Finding a crystal with a chosen electron affinity among films with (001) faces

Among 9 films with (001) faces, we are looking for one whose electron affinity is 2.2 eV, to within 0.1 eV. Each candidate is calculated in turn with PBEsol in SIESTA 5.4.2.

For each candidate, the band gap is already known from earlier calculations. The values are collected in the following table.

```
candidate        crystal structure    film  band gap (eV)
ZrO2(001)                     Pnma  14.5 Å           3.69
LiGaO2(001)               I4_1/amd   4.3 Å           0.69
TaAgS3(001)                   Pnma  12.3 Å           0.42
NaClO4(001)                   Cmcm  10.7 Å           5.65
Al2Ga2SiO8(001)               C2/m  14.9 Å           1.66
Ta2O5(001)                    C2/m   3.4 Å           0.71
SrNiO2(001)                   Cmcm   7.4 Å           0.16
ZrHfO4(001)                 P2_1/c  10.8 Å           3.55
CaBr2(001)                  rutile  11.0 Å           4.31
```

We can use what earlier results tell us about films with (001) faces. In these, the ones with a larger band gap mostly have a smaller electron affinity, and this steers the search.

The first candidate is CaBr2(001), and its electron affinity comes out at 1.7 eV.

That is too low, so next we take a crystal with a smaller band gap: ZrO2(001), whose band gap is 3.69 eV. It gives 2.2 eV.

So this crystal is the one we were searching for, and we can stop here.